The question is which of 11 crystals of two elements reaches a maximum zone-centre phonon frequency without LO shift of 359 cm⁻¹, with a tolerance of 20 cm⁻¹. Candidates are calculated individually with r2SCAN+D3(BJ) in VASP. The mean atomic mass is already known for every candidate and is listed below.

| candidate | structure | mean atomic mass (u) |
|---|---|---|
| CsBr | CsCl type | 106.4 |
| BeCl2 | Ibam | 26.6 |
| GeI4 | P-43m | 116.0 |
| GeO2 | CdI2 type | 34.9 |
| ZrS2 | R-3m | 51.8 |
| In2S3 | Cmc2_1 | 65.2 |
| H4C5 | P2_1/c | 7.1 |
| InAs | zinc blende | 94.9 |
| ZrTe2 | R-3m | 115.5 |
| AsI3 | R-3 | 113.9 |
| ZrTe2 | CdI2 type | 115.5 |

The candidates are crystals of two elements. For such crystals of two elements, earlier results link a higher mean atomic mass with a lower maximum zone-centre phonon frequency without LO shift in most cases. The choice relies on this link. The search starts with InAs, which gives 214 cm⁻¹. Below target. Next is In2S3, chosen for its lower mean atomic mass (65.2 u), with the result 361 cm⁻¹. This is within the tolerance. The search ends after two runs with this crystal.